Which of 13 crystals of three elements has a Debye temperature of 356 K, within 20 K? We calculate the Debye temperature for one candidate at a time, using MACE-MPA-0 in MACE 0.3.16.

Earlier calculations provide a useful starting point. The table lists the mean nearest-neighbour distance of every candidate.

| candidate | structure | mean nearest-neighbour distance (Å) |
|---|---|---|
| TaNb3C4 | Pmmm | 2.24 |
| TaVCo6 | Cmme | 2.47 |
| ZnAl5O8 | F-43m | 1.89 |
| CoPd3Si4 | Pm | 2.37 |
| HfVMn2 | Heusler | 2.61 |
| La2CdS4 | spinel | 2.72 |
| WSiC2 | P-4m2 | 1.93 |
| ScPbO3 | cubic perovskite | 2.24 |
| FeCoNi6 | Pmm2 | 2.48 |
| Ti2AlCu | P4/mmm | 2.74 |
| Sc5BN6 | R32 | 1.87 |
| YTaO4 | Cmmm | 2.04 |
| HfTiSe4 | Pc | 2.60 |

A trend from earlier results guides the choice. Among crystals of three elements, those whose mean nearest-neighbour distance is larger mostly have a Debye temperature that is lower.

1. Our first calculation is for CoPd3Si4. The Debye temperature is 413 K.
2. We are above the target, so the next crystal should have a larger mean nearest-neighbour distance. TaVCo6 fits, with 2.47 Å, and gives 436 K.
3. For TaVCo6 the value went the wrong way, although the rule of thumb said otherwise. The mean nearest-neighbour distance alone does not decide the outcome, and we continue. We are above the target, so the next crystal should have a larger mean nearest-neighbour distance. HfVMn2 fits, with 2.61 Å, and gives 352 K.

That value is near enough to the target, and we stop here with this crystal.